This search targets a volume per atom of 11.540 Å³, within 0.010 Å³, for Fe4Co (Fmmm), varying the strain along [100] under uniaxial stress. All runs use PET-OMat-S in UPET 0.3.1. Runs can be performed at -1.5, 0, +1.5 and +3 %, and at no other setting.

The search starts at 0 %, with a result of 11.451 Å³. It is known that stretching a crystal usually gives it more volume. As the value was too low, the search moved to +3 %, and the result was 11.565 Å³.

With the target between the results at 0 % and +3 %, +1.5 % is chosen next. The result is 11.510 Å³. The search ends without a match. The settings +1.5 % and +3 % are adjacent, and their results bracket the target of 11.540 Å³, yet both fall outside the tolerance. The closest result, 11.565 Å³, belongs to +3 %. A straight line between the two results meets the target at approximately +2.3 %.

The table below lists all runs described above, in the order in which they were made.

```json
[
  {"strain (%)": 0, "volume per atom (Å³)": 11.451},
  {"strain (%)": 3, "volume per atom (Å³)": 11.565},
  {"strain (%)": 1.5, "volume per atom (Å³)": 11.510}
]
```